### Searching among crystals that contain tantalum for a given formation energy

Among 11 crystals that contain tantalum, which one has a formation energy equal to -0.748 eV/atom, to within 0.100 eV/atom? We answer this by calculating the formation energy of candidates in turn, using MACE-MPA-0 in MACE 0.3.16. From earlier calculations, the mean nearest-neighbour distance of each candidate is already known, as listed below.

```
candidate   structure  mean nearest-neighbour distance (Å)
TaAgS3            R3c                                 2.39
TaAlO4         I4_1/a                                 1.84
ZrTaC            P3m1                                 2.24
Sr3Ta2NbO9      P-3m1                                 2.19
TaIr2Mo5        P-4m2                                 2.55
TiTaNbC3         P3m1                                 2.20
Ta2Mo2CN3        P3m1                                 2.20
Ta3Al5W2       P4/mmm                                 2.78
TaNbO4         P2_1/c                                 2.04
TiTaNb2Re4     P2_1/m                                 2.69
TaAl2Cu         I-4m2                                 2.67
```

Earlier results for crystals that contain tantalum show that those with a larger mean nearest-neighbour distance mostly have a higher formation energy. We use this to guide the choice.

We begin with TiTaNb2Re4, and its formation energy is found to be -0.213 eV/atom. Since the value is too high, we choose TaIr2Mo5, with a smaller mean nearest-neighbour distance of 2.55 Å, and obtain -0.169 eV/atom. The value for TaIr2Mo5 lies further from the target than before. The mean nearest-neighbour distance is evidently not all that counts, and we proceed. To bring the value down, we move to ZrTaC, whose mean nearest-neighbour distance of 2.24 Å is smaller. Its result is -0.588 eV/atom. From a linear estimate, a mean nearest-neighbour distance of about 2.12 Å should hit the target. Of the remaining crystals, Sr3Ta2NbO9 is closest at 2.19 Å, and its result is -2.990 eV/atom. That is too low, so we turn to a crystal with a larger mean nearest-neighbour distance: TiTaNbC3, whose mean nearest-neighbour distance is 2.20 Å. It gives -0.726 eV/atom. So this is the crystal we were seeking, and no further candidates need be examined.